Searching crystals that contain potassium for a target formation energy

The goal is a formation energy of -2.61 eV/atom, within 0.09 eV/atom, among 15 crystals that contain potassium. Each candidate is calculated in turn, using PBEsol in CP2K 2026.2. For each candidate, the volume per atom from earlier calculations is as follows.

| candidate | volume per atom (Å³) |
|---|---|
| KLiSe (P4/nmm) | 24.0 |
| KClO4 (P4_2/nmc) | 16.2 |
| KBaNbSnO6 (F-43m) | 13.8 |
| KHF2 (R-3m) | 17.1 |
| KCdAs (P4/nmm) | 27.1 |
| KPH2SeO3 (Cm) | 14.8 |
| KSbSO2 (P4mm) | 19.7 |
| KSb (P2_1/c) | 38.4 |
| K3IBr2 (P-6m2) | 38.3 |
| K2BaMgP2O8 (P-3m1) | 13.4 |
| KSrTaNbO6 (F-43m) | 12.9 |
| KHf2BiO6 (I-42m) | 13.3 |
| K2Y2SO3 (Pm) | 18.5 |
| K4Ag2BiAs (Amm2) | 32.4 |
| CsKIBr (P4mm) | 47.5 |

Guiding the search is a trend seen earlier in crystals that contain potassium, whose members with a larger volume per atom mostly show a higher formation energy. A first run on KPH2SeO3 yields -1.53 eV/atom. The value lies above the target. Next is KHf2BiO6, whose volume per atom of 13.3 Å³ is smaller, and it gives -2.74 eV/atom. The value lies below the target. Next is KBaNbSnO6, whose volume per atom of 13.8 Å³ is larger, and it gives -2.39 eV/atom. Above target, so we choose a smaller volume per atom. K2BaMgP2O8 (13.4 Å³) gives -2.62 eV/atom. This crystal is the one sought, so the search ends after four runs.